One at a time, 10 crystals of space group Pmn2_1 that contain sulfur are calculated with PET-MAD-S 1.6+D3(BJ) in UPET 0.3.1 until one reaches a bulk modulus of 192.1 GPa, within 5.0 GPa. Earlier calculations give the formation energy of each candidate:

| candidate | formation energy (eV/atom) |
|---|---|
| Sb2TeSI2 | −0.454 |
| In4Se3S | −0.691 |
| In2TeS | −0.550 |
| NbIrS | −0.514 |
| IrPS | −0.890 |
| In2SeS | −0.701 |
| Sb2SeSI2 | −0.511 |
| Bi2S2BrCl | −0.840 |
| NbIr2BiS8 | −0.652 |
| WMoSe3S | −0.767 |

Within crystals of space group Pmn2_1 that contain sulfur, earlier results indicate that the bulk modulus is mostly lower where the formation energy is higher. This guides which candidate comes next.

The first run, on Sb2SeSI2, yields 20.5 GPa.

This is too low, so the next candidate has a lower formation energy: IrPS, at −0.890 eV/atom. It gives 193.2 GPa.

This crystal fits the target, and no further candidates are needed.